We now ask which of 9 crystals that contain niobium has a formation energy of -1.426 eV/atom, within 0.060 eV/atom, calculating the formation energy for one candidate at a time with r2SCAN in the unnamed code.

From earlier calculations we already know the volume per atom of each candidate, as listed in the following table.

| candidate | volume per atom (Å³) |
|---|---|
| NbCd3 (Cu3Au type) | 19.5 |
| Ti2NbCN2 (I4mm) | 10.2 |
| Nb3Ge (Pm-3n) | 17.0 |
| TiNbN2 (I4_1/amd) | 10.1 |
| TaNb (P4/mmm) | 18.0 |
| NbSn3S8 (R-3m) | 23.5 |
| NbWC2 (P-6m2) | 11.0 |
| TiNb2CN2 (P3m1) | 10.5 |
| NbV5C3 (P31m) | 11.4 |

Our choice is guided by earlier results for crystals that contain niobium, in which a larger volume per atom mostly went along with a higher formation energy. The first candidate is TiNb2CN2, and the calculation gives a formation energy of -1.195 eV/atom. This is too high, so a crystal with a smaller volume per atom is chosen next: TiNbN2, with a volume per atom of 10.1 Å³. It gives -1.537 eV/atom. Since the value is too low, the search turns to a larger volume per atom, choosing Ti2NbCN2 (10.2 Å³). It gives -1.441 eV/atom. The result lies close enough to the target of -1.426 eV/atom, and this crystal is therefore the one sought.